This entry looks for the biaxial strain in the (001) plane at which K2Au3 (Immm) has a mean nearest-neighbour distance of 3.00 Å, within 0.01 Å. The runs use PBEsol in Quantum ESPRESSO. Runs are available only at 0, +1.2, +2.4 and +3.6 %.

The first calculation is done at +1.2 %. It gives 2.98 Å.
The value so far is too low. It is known that stretching a crystal usually moves its atoms apart. The next setting is therefore +2.4 %. It gives 3.00 Å.
The search ends here, after two runs. The result is within the tolerance.